Finding the pressure that gives Mg2CdFeO4 (P4/mmm) a set mean nearest-neighbour distance

Unnamed-code calculations with PBEsol guide the search. The target is a mean nearest-neighbour distance of 2.073 Å for Mg2CdFeO4 (P4/mmm), within 0.002 Å. We vary the pressure. Our data set gives results at 0, 2.5, 5, 7.5 and 10 GPa only.

The first run, at 0 GPa, gives 2.106 Å.

Here pressure usually brings the atoms closer together. Our result is too high, so 5 GPa is the sensible next step. It yields 2.084 Å.

The last two runs give a linear estimate of about 7.5 GPa. We choose 7.5 GPa, the closest setting, and find 2.074 Å.

We are within the tolerance now, and the search stops after three runs.